SiC (zinc blende): setting the shortest interatomic distance through the choice of pressure

The question is at which pressure the shortest interatomic distance of SiC (zinc blende) reaches 1.872 Å, within 0.001 Å. I approached it with LDA calculations in the unnamed code. The available settings are limited to -1, 0, 0.9 and 22.5 GPa, so the answer has to be taken from among these.

At −1 GPa, the calculation gives 1.877 Å. At this point the result is too high. It is known that pressure usually brings the atoms closer together, so the search moves to 0 GPa. This gives 1.875 Å.

Drawing a straight line through the two most recent points puts the target near 1.50 GPa, so the next run is at 0.9 GPa, the closest setting available, and it yields 1.872 Å. This agrees with 1.872 Å within the tolerance, so no further runs are needed.